Which strain along [001] under uniaxial stress gives Ta2NbAl9 (Fmmm) a volume per atom of 16.083 Å³? A deviation of up to 0.010 Å³ is accepted. The volume per atom is calculated with PBE in GPAW. Calculations can be done for -0.8, 0, +0.8 and +1.6 % and for no other setting.

A first calculation at 0 % gives 15.989 Å³. So far the result is too low. We know that stretching a crystal usually gives it more volume. That points to +0.8 %, which gives 16.082 Å³. That is within the tolerance, so no further run is needed. Total: two runs.